Finding a target Debye temperature among crystals of space group Immm that contain nitrogen

Our goal is a Debye temperature of 701.3 K, within 5.0 K, among 8 crystals of space group Immm that contain nitrogen. We compute the Debye temperature of one candidate after another with SevenNet-0 in SevenNet 0.13.0.

For each candidate, the table gives the known mean atomic mass.

| candidate | mean atomic mass (u) |
|---|---|
| Ti4WN5 | 44.5 |
| YSc2N3 | 36.8 |
| Sc4GaN5 | 32.0 |
| HfTi4N5 | 44.0 |
| Zr2Ti2CrN5 | 40.0 |
| Hf3C2N | 95.6 |
| Ti4NbN5 | 35.4 |
| YSc4N5 | 33.9 |

For crystals of space group Immm that contain nitrogen, earlier results link a higher mean atomic mass to a lower Debye temperature in most cases. We let this steer the search.

1. First we calculate Sc4GaN5, which gives a Debye temperature of 723.6 K.
2. That is too high, so we turn to a crystal with a higher mean atomic mass: Ti4NbN5, with 35.4 u. It gives 701.6 K.

Ti4NbN5 meets the target with 701.6 K, after two runs.